### The biaxial strain in the (0001) plane that gives Li2Mn3CoO8 (R3m) a chosen strain normal to the plane

At which biaxial strain in the (0001) plane does the strain normal to the plane of Li2Mn3CoO8 (R3m) reach -0.79 %? A deviation of 0.08 % is allowed. The runs use PBEsol in VASP. The settings at which a calculation may be performed are restricted to -1, -0.5, +0.5 and +1 %.

At -0.5 %, the first run yields 0.41 %. So far the result was too high. It is known that a crystal that is stretched in a plane usually gets thinner across it. That pointed to +1 % as the next setting. The run gave -0.81 %. This is within the tolerance. The search ends here. The runs can be interpolated. They place the exact value of -0.79 % near +0.975 %.